The search covers 11 crystals with the fcc structure, looking for a Fermi velocity of 5.17 ×10⁵ m/s within 0.40 ×10⁵ m/s, and each candidate is calculated individually with rSCAN in GPAW.

For each candidate, the mean nearest-neighbour distance is known from previous calculations and is shown below.

```json
[
  {"candidate": "Rh", "mean nearest-neighbour distance (Å)": 2.696},
  {"candidate": "Cu", "mean nearest-neighbour distance (Å)": 2.531},
  {"candidate": "Nb", "mean nearest-neighbour distance (Å)": 2.973},
  {"candidate": "Sb", "mean nearest-neighbour distance (Å)": 3.378},
  {"candidate": "Pt", "mean nearest-neighbour distance (Å)": 2.790},
  {"candidate": "Ti", "mean nearest-neighbour distance (Å)": 2.898},
  {"candidate": "Au", "mean nearest-neighbour distance (Å)": 2.928},
  {"candidate": "Ni", "mean nearest-neighbour distance (Å)": 2.460},
  {"candidate": "In", "mean nearest-neighbour distance (Å)": 3.333},
  {"candidate": "Pd", "mean nearest-neighbour distance (Å)": 2.768},
  {"candidate": "Co", "mean nearest-neighbour distance (Å)": 2.483}
]
```

The choice of candidates is guided by earlier results for crystals with the fcc structure, in which a larger mean nearest-neighbour distance has mostly gone together with a higher Fermi velocity. The first candidate is In, and its Fermi velocity comes out at 15.14 ×10⁵ m/s. The result is too high, so a crystal whose mean nearest-neighbour distance is smaller comes next. That is Pd (2.768 Å), which gives 2.91 ×10⁵ m/s. A linear estimate from the last two results points to a mean nearest-neighbour distance of roughly 2.872 Å. The nearest remaining crystal is Ti (2.898 Å), and its result is 3.51 ×10⁵ m/s. Being too low, this calls for a candidate with a mean nearest-neighbour distance that is larger. Nb, at 2.973 Å, gives 5.19 ×10⁵ m/s. This crystal fits the requirement, so no further candidates need to be checked.